Which of these 13 crystals that contain scandium has a longitudinal speed of sound of 7.6 km/s, within 0.2 km/s? We calculate the longitudinal speed of sound one candidate at a time with PET-OMAD-S in UPET 0.3.1.

This table gives the known mean atomic mass for every candidate.

\begin{tabular}{lrr}
\hline
candidate & structure & mean atomic mass (u) \\
\hline
YSc3Sb4 & R-3m & 88.9 \\
YSc3InN5 & Imm2 & 40.9 \\
Sc2AgRh & P4/mmm & 75.2 \\
ScAlIn2N4 & R-3m & 44.7 \\
Sc3SbTe5Se & Cm & 97.4 \\
Sc2AlIn2N5 & R-3m & 41.7 \\
ScAl2GaN4 & R-3m & 28.1 \\
YScAlN3 & C2/m & 33.8 \\
Sc3Al2InN6 & P-1 & 32.3 \\
Sc3RhRu2 & P-3m1 & 73.3 \\
Sc2GeS4 & Cmme & 41.5 \\
ScNiBi & half-Heusler & 104.2 \\
YScInN3 & P3m1 & 48.5 \\
\hline
\end{tabular}

Earlier results for crystals that contain scandium show that those with a higher mean atomic mass mostly have a lower longitudinal speed of sound. We use this to choose the next candidate.

Starting with YSc3Sb4, we get 4.5 km/s. Since that is too low, we choose ScAlIn2N4, with a lower mean atomic mass of 44.7 u, and obtain 7.2 km/s. A linear estimate through the last two points suggests a mean atomic mass near 38.2 u. YSc3InN5, with 40.9 u, is the nearest candidate left, and it gives 7.9 km/s. Above the target, so a higher mean atomic mass is next: Sc2AlIn2N5 with 41.7 u. Result: 7.5 km/s. The search stops with this crystal, since it is the one we were looking for.